Finding the strain along [110] under uniaxial stress that gives SiO2 (I-42d) a chosen minimum optical phonon frequency

This section determines the strain along [110] under uniaxial stress that brings the minimum optical phonon frequency of SiO2 (I-42d) to 113.4 cm⁻¹ within 0.9 cm⁻¹. The calculations use PBEsol in VASP. The setting must come from the list 0, +1, +2 and +3 %, as these are the only values at which a run is possible.

We start the search at 0 %, which gives 126.1 cm⁻¹. An extreme setting starts the search, and its result exceeds the target. This leaves candidates on one side only. Among them, +1 % comes next and gives 117.8 cm⁻¹. From a linear estimate through the last two points, the target lies at about +1.5 %. At +2 %, the closest available setting, the calculation gives 113.9 cm⁻¹. This meets the target 113.4 cm⁻¹ within the tolerance and ends the search after three runs.